**Searching crystals of space group Amm2 that contain oxygen for a given bulk modulus**

Which of 16 crystals of space group Amm2 that contain oxygen has a bulk modulus of 121.6 GPa, within 4.0 GPa? The bulk modulus was calculated for one candidate at a time with MACE-MPA-0 in MACE 0.3.16. The table below gives, for each candidate, the volume per atom obtained in earlier calculations.

| candidate | volume per atom (Å³) |
|---|---|
| ZrHfAl4O10 | 11.4 |
| TaSbO5 | 14.2 |
| La2YScO6 | 15.3 |
| MgHgO2 | 13.4 |
| Mg2ZnHgO4 | 14.3 |
| Mg3CdO4 | 13.9 |
| Ba2ScTaO6 | 14.6 |
| Ba3LaTaAl3O12 | 12.6 |
| NaLaRu2O6 | 12.1 |
| ZnBe3O4 | 8.7 |
| Li2TaNbO6 | 14.7 |
| SnPbBi2Cl2O4 | 20.0 |
| Ca8Bi3PO2 | 26.3 |
| Ba2Zr4SnPbO12 | 15.3 |
| BaSrRu2O6 | 13.2 |
| Li8SnPbO8 | 11.3 |

Earlier results for crystals of space group Amm2 that contain oxygen show that those with a larger volume per atom mostly have a lower bulk modulus. This tendency guides the choice of the next candidate.

The value obtained for BaSrRu2O6, the starting candidate, is 144.2 GPa. As the result exceeds the target, the search moves to a larger volume per atom. The next candidate, La2YScO6 (15.3 Å³), yields 124.3 GPa. Since the value is within the tolerance, this crystal is identified as the one sought, and no further candidates need to be examined.